Among 11 crystals that contain yttrium, the aim is to find one with a formation energy of −1.946 eV/atom, within 0.070 eV/atom, by calculating the formation energy with LDA in CP2K for one candidate after another.

The table below lists the mean atomic mass, already known, for each candidate.

| candidate | structure | mean atomic mass (u) |
|---|---|---|
| Y2SnPbO6 | R-3 | 60.0 |
| LaYGeI2 | P2/m | 110.8 |
| Y2GaInS6 | P-6m2 | 55.5 |
| YAlSi | Cmcm | 48.0 |
| LaYH6O6 | P-6 | 23.6 |
| Y4Mg2Ni2CuAg | Amm2 | 69.3 |
| YSbTeSe | R3m | 104.3 |
| YGa2InO6 | R3 | 43.9 |
| YAlN2 | P3m1 | 36.0 |
| YScIn2N4 | R-3m | 52.4 |
| YMgGe | Cmcm | 61.9 |

Among crystals that contain yttrium, a higher mean atomic mass has mostly gone with a higher formation energy in earlier results, and this guides the search.

1. The search starts with Y4Mg2Ni2CuAg, which gives −0.354 eV/atom.
2. With the result above the target, LaYH6O6 is chosen for its lower mean atomic mass of 23.6 u. It gives −2.253 eV/atom.
3. Linear estimation from the last two results suggests a mean atomic mass of about 31.0 u. Nearest among those left is YAlN2, with 36.0 u, which gives −1.586 eV/atom.

The search ends here without a suitable crystal. Its guiding rule, applied to the results obtained so far, points to a mean atomic mass between 23.6 u and 36.0 u, yet no remaining candidate lies in this interval. Closest was LaYH6O6, with −2.253 eV/atom.